**Which biaxial strain in the (001) plane gives Sc3AlN4 (I4/mmm) the wanted volume per atom**

To find the biaxial strain in the (001) plane at which the volume per atom of Sc3AlN4 (I4/mmm) is 10.86 Å³, within 0.01 Å³, I ran a series of calculations with MACE-MPA-0 in MACE 0.3.16. I should add that I can only run the calculations at -1, -0.5, 0, +0.5 and +1 % and at nothing in between.

The first run, at −0.5 %, gave 10.71 Å³. The value so far was too low, and since stretching a crystal usually gives it more volume, the next setting had to lie on the side that corrects this. I chose +0.5 %, which gave 10.85 Å³. Since this lies within the tolerance, the search was complete after two runs.